## Picking a crystal from films that contain silicon by its ionisation energy

Which of 11 films that contain silicon has an ionisation energy of 4.79 eV, within 0.10 eV? We calculate the ionisation energy one candidate at a time with r2SCAN+rVV10 in the unnamed code. The table below lists the band gap for each candidate, taken from earlier calculations.

| candidate | crystal structure | film | band gap (eV) |
|---|---|---|---|
| SiGe2Pb3C6(10-10) | P31m | 5.2 Å | 0.2 |
| Si5Ge(11-20) | P3m1 | 3.9 Å, H-capped | 2.4 |
| SiGeO4(110) | I4_1md | 4.3 Å | 4.0 |
| ZrSiO4(001) | I4_1/a | 10.5 Å | 4.6 |
| WSiC2(11-20) | P3m1 | 7.7 Å | 0.2 |
| Si5C(100) | I-4m2 | 5.4 Å, H-capped | 0.5 |
| Si2Ge(11-20) | P3m1 | 7.8 Å, H-capped | 1.4 |
| Si3PbC4(11-20) | P3m1 | 8.1 Å | 0.4 |
| Si2N2O(110) | Cmc2_1 | 9.4 Å | 4.2 |
| ThHfSi2O8(100) | I-4m2 | 3.4 Å | 4.2 |
| Si2Sn(11-20) | P3m1 | 6.2 Å, H-capped | 1.7 |

For films that contain silicon, earlier results show that the ionisation energy is mostly higher where the band gap is larger. We let this guide the search. First up is SiGe2Pb3C6(10-10), which gives 4.68 eV. That's too low, so next is a crystal with a larger band gap: Si3PbC4(11-20), at 0.4 eV. It gives 4.36 eV. Contrary to the rule of thumb, Si3PbC4(11-20) takes us further from the target. The band gap is clearly not the only factor, and we continue. Because the result is too low, Si5C(100) is calculated next. Its band gap of 0.5 eV is larger, and it yields 4.25 eV. With Si5C(100), the value moved the wrong way despite the guide, which shows that the band gap does not decide everything. We carry on. Because the result is too low, Si2Sn(11-20) is calculated next. Its band gap of 1.7 eV is larger, and it yields 4.90 eV. Following a straight line through the last two points, we look for a band gap near 1.5 eV. That leads to Si2Ge(11-20) (1.4 eV), with a result of 4.76 eV. This is the crystal we were looking for, so the search ends here.